We run SevenNet with SevenNet-l3i5 on Nb3Ga3N8 (Pm) and change the share of Ga replaced by Al until the mean nearest-neighbour distance lands on 1.915 Å, within 0.002 Å. The settings we can actually compute are 0, 33.3, 66.7 and 100 %, and that is the full list.

At 33.3 %, our first calculation gives 1.937 Å. That lands above the target. To see which way to go, we run a second time at 100 % and get 1.915 Å. We are within the tolerance now, so we can stop. In total it takes two runs.